Calculations with PBE+D3(BJ) in VASP are used to track down the biaxial strain in the (0001) plane at which the maximum zone-centre phonon frequency without LO shift of MoSeS (P-3m1) comes to 435.5 cm⁻¹, allowing a margin of 0.8 cm⁻¹. Because runs can only be performed at 0, +1.2, +2.4 and +3.6 %, the question comes down to choosing among these settings.

To begin with, a run at 0 % gives 440.6 cm⁻¹. The search began at the edge of the range, where the result turned out too high. That narrowed the options to settings on one side only, and the following run, with +1.2 %, gives 435.6 cm⁻¹. At +1.2 %, with 435.6 cm⁻¹, the target is reached after two runs.